**Searching crystals of space group P-6m2 that contain tin for a chosen density**

Among 12 crystals of space group P-6m2 that contain tin, we look for a density of 5.780 g/cm³, within 0.200 g/cm³. Calculations with PBEsol in the unnamed code handle one candidate at a time. For every candidate, the mean atomic mass is already known:

| candidate | mean atomic mass (u) |
|---|---|
| InCuSn2 | 103.95 |
| Mn3Fe3Sn2 | 71.22 |
| InAu6Sn | 176.92 |
| Fe2SiSn | 64.62 |
| InAg6Sn | 110.09 |
| InCu6Sn | 76.85 |
| Ti12In2SiSn | 59.43 |
| GeSnPb2 | 151.44 |
| AgSn3 | 116.00 |
| Be3Sn | 36.44 |
| Ti6GaSn | 59.45 |
| Cu2AgSn | 88.42 |

Earlier results for crystals of space group P-6m2 that contain tin show a pattern. Those with a higher mean atomic mass mostly have a higher density. That helps steer the search.

The search opens with Mn3Fe3Sn2. Its density is 8.975 g/cm³. This is above the target. A candidate with a lower mean atomic mass should help, and Ti12In2SiSn has one, at 59.43 u. Its result is 5.863 g/cm³. That result is close enough to the target of 5.780 g/cm³. The search ends with this crystal.